**A target density among crystals that contain iron**

Using SevenNet-0 in SevenNet 0.13.0, the density is calculated candidate by candidate until one of the 9 crystals that contain iron comes within 0.200 g/cm³ of 7.540 g/cm³. Already available for all candidates is the mean atomic mass, given in this table.

```
candidate      structure  mean atomic mass (u)
Fe13Co3           P4/mmm                 56.42
Fe3Sn         Cu3Au type                 71.56
Mg2FeH6            Fm-3m                 12.28
Fe2B              I4/mcm                 40.83
FeNi2Pt             P2/m                 92.08
Fe2NiCu             R-3m                 58.48
NbFeSb      half-Heusler                 90.17
SrFeNO2           P4/mmm                 37.89
MnFe4Pd2Pt          Pmmm                 85.78
```

Earlier results for crystals that contain iron show that those with a higher mean atomic mass mostly have a higher density. This guides the choice of candidates.

The first candidate is MnFe4Pd2Pt, and its density comes out as 10.959 g/cm³. The result exceeds the target. Moving to a lower mean atomic mass, the next candidate is Fe13Co3 (56.42 u), which gives 8.021 g/cm³. With the result too high, SrFeNO2 follows, having a lower mean atomic mass of 37.89 u. It gives 5.258 g/cm³. That is too low, so a crystal with a higher mean atomic mass comes next: Fe2B, with 40.83 u. It gives 7.517 g/cm³. This crystal is the one that was looked for, found after four runs.